Finding the biaxial strain in the (110) plane that gives MnZn (CsCl type) a target maximum atomic spin moment

To find the biaxial strain in the (110) plane that brings the maximum atomic spin moment of MnZn (CsCl type) to 2.850 μB (within 0.005 μB), I ran a series of PBEsol calculations with VASP. For this one, runs can be done at -1, 0, +1 and +2 % and nowhere in between.

A first calculation at 0 % comes out at 2.787 μB. Too low, but a single run doesn't show the trend. A second run at +2 % gives 2.853 μB. The result is within the tolerance around the target, which ends the search after two runs.